### Finding the share of W replaced by Ta that gives W3MoS8 (Cm) its wanted lattice parameter b

At which share of W replaced by Ta does the lattice parameter b of W3MoS8 (Cm) reach 6.466 Å, within 0.010 Å? Calculations with PBE+D3(BJ) in VASP answer this. The available runs use 0, 33.3, 66.7 and 100 %, and nothing lies in between.

The search begins at 0 %, which gives 6.313 Å.

The search starts at the end of the available range, but the value there is too low. As a result, every remaining candidate lies on one side, and 66.7 % comes next. It yields 6.468 Å.

This meets the target of 6.466 Å within the tolerance, after two runs in total.